## Screening crystals that contain aluminium by their bulk modulus

Our question is which of 11 crystals that contain aluminium has a bulk modulus equal to 185.2 GPa, within a tolerance of 4.0 GPa. We answer it by calculating one candidate at a time, with PET-OMAD-S in UPET.

We start from earlier calculations, which provide the formation energy of each candidate. The following table summarizes them.

| candidate | formation energy (eV/atom) |
|---|---|
| Al2GaBP2N2 (Pm) | −0.59 |
| Al3Ga5Au4 (P-43m) | −0.31 |
| ScAl2InN4 (Cm) | −1.09 |
| AlGa2N3 (P3m1) | −0.90 |
| Al3AsPN (Imm2) | −0.57 |
| AlIn2AsN2 (I-4m2) | −0.29 |
| Al2InP3 (Imm2) | −0.44 |
| ScAlGa4N6 (P3m1) | −0.91 |
| Al2In2SbP3 (Cmm2) | −0.26 |
| TiAl (P4/mmm) | −0.41 |
| SrAlGeH (P3m1) | −0.54 |

Among crystals that contain aluminium, a higher formation energy has mostly gone together with a lower bulk modulus in earlier results. This helps us decide which candidate to try next.

To begin with, we calculate Al2GaBP2N2 and find a bulk modulus of 138.0 GPa.

The result lies below the target. We therefore turn to AlGa2N3, which has a lower formation energy of −0.90 eV/atom, and obtain 185.5 GPa.

This crystal therefore meets the target of 185.2 GPa, and the search is complete. It took two runs.